Calculations with RPBE+D3 in GPAW 26.7.0, made for one candidate at a time, are to find which of 8 crystals that contain tellurium has a band gap of 2.752 eV, within 0.060 eV. The geometries come from an earlier relaxation with LDA.

Below, each candidate is listed with its mean atomic mass, which is already known.

| candidate | structure | mean atomic mass (u) |
|---|---|---|
| BaLiTeF | P4/nmm | 73 |
| BaAgTeF | P4/nmm | 98 |
| Cd6TeSe2S3 | Cm | 88 |
| Cd2TeSe | R3m | 108 |
| BaCuTeF | P4/nmm | 87 |
| BaAuTeF | P4/nmm | 120 |
| Cd2TeSe | P3m1 | 108 |
| Cd2TeSe | P-4m2 | 108 |

The choice of candidates rests on earlier results for crystals that contain tellurium: in these, a higher mean atomic mass usually comes with a smaller band gap.

1. For Cd6TeSe2S3, the first candidate, the calculated band gap is 0.626 eV.
2. Too low a result calls for a lower mean atomic mass. The choice falls on BaLiTeF, whose mean atomic mass is 73 u, and it gives 2.722 eV.

The result agrees with 2.752 eV within the tolerance, which identifies this crystal as the one sought.